The aim is to identify which of 9 crystals that contain gallium has an estimated Vickers hardness of 5.18 GPa within 0.09 GPa. Candidates are calculated one after another with MACE-MPA-0+D3(BJ) in MACE. The following table lists the bulk modulus of every candidate, as known from earlier calculations.

```json
[
  {"candidate": "Ga4SbAs2P", "structure": "P3m1", "bulk modulus (GPa)": 69.50},
  {"candidate": "Al2Ga4Sb3P3", "structure": "Pmm2", "bulk modulus (GPa)": 70.81},
  {"candidate": "AlGaIn2Sb3As", "structure": "Pm", "bulk modulus (GPa)": 51.96},
  {"candidate": "AlGa3In2Sb6", "structure": "Cm", "bulk modulus (GPa)": 51.93},
  {"candidate": "Ga2InSb2As", "structure": "Cm", "bulk modulus (GPa)": 50.58},
  {"candidate": "Al3Ga3Sb2As3P", "structure": "P31m", "bulk modulus (GPa)": 75.33},
  {"candidate": "GaIn3Sb4", "structure": "P-43m", "bulk modulus (GPa)": 47.25},
  {"candidate": "AlGa3In2N6", "structure": "Cm", "bulk modulus (GPa)": 153.40},
  {"candidate": "AlGaIn3Sb5", "structure": "R3m", "bulk modulus (GPa)": 47.75}
]
```

Candidates are selected using a trend found in earlier results for crystals that contain gallium: those with a higher bulk modulus mostly have a higher estimated Vickers hardness.

The search starts with Ga2InSb2As, which gives 3.39 GPa. The last result falls short of the target. A candidate with a higher bulk modulus is therefore calculated: Al2Ga4Sb3P3 (70.81 GPa), which yields 5.13 GPa. This is within the tolerance around the target of 5.18 GPa, so this crystal is the one sought. The search is ended after two runs.